### MoSi2 (I4/mmm): pressure required for a target shear modulus

The aim is the pressure that brings the shear modulus of MoSi2 (I4/mmm) to 200 GPa, within 2 GPa. Calculations with PBEsol in VASP 6.6.1 answer this. The accessible settings are limited to 0, 5, 10 and 15 GPa.

Starting at 0 GPa, the result is 190 GPa. The first run, at the limit of the available settings, gave too low a value. Only the settings on one side are left, and 5 GPa is tried next: 201 GPa. This is within tolerance of the target, and the search ends. By interpolation, the value would be exactly 200 GPa at about 4.55 GPa.